Question: which of these 11 films with (110) faces that contain copper reaches a work function of 4.239 eV, within 0.040 eV? I answer it by calculating candidates one by one with PBEsol in GPAW.

I start from the mean nearest-neighbour distances found in earlier calculations, listed here for each candidate.

```
candidate      crystal structure                    film  mean nearest-neighbour distance (Å)
HfCu(110)              CsCl type                  11.3 Å                                 2.70
MgCuSn(110)         half-Heusler                   6.5 Å                                 2.62
Al3InCu2(110)               Fmm2                   8.6 Å                                 2.52
Cu(110)                      fcc                   3.8 Å                                 2.44
Al2Cu(110)          antifluorite                   4.1 Å                                 2.46
YSc2Cu3(110)                   –  7 Å, Sc at the surface                                 2.77
NiCu3(110)                  Pmmm                   6.1 Å                                 2.47
Al2CuRu(110)                Cmme                   8.6 Å                                 2.50
Ti2CuRu(110)              P4/mmm                   6.5 Å                                 2.56
LiBeCuIr(110)              F-43m                   9.8 Å                                 2.33
AlCoCu(110)         half-Heusler                   5.8 Å                                 2.33
```

Among films with (110) faces that contain copper, a larger mean nearest-neighbour distance has mostly gone with a smaller work function in earlier results, and this guides my choice.

I start with HfCu(110), whose work function comes out as 4.059 eV. Too low. I move to a smaller mean nearest-neighbour distance and choose MgCuSn(110) (2.62 Å), which gives 4.214 eV. This crystal is the answer, and I need no further candidates.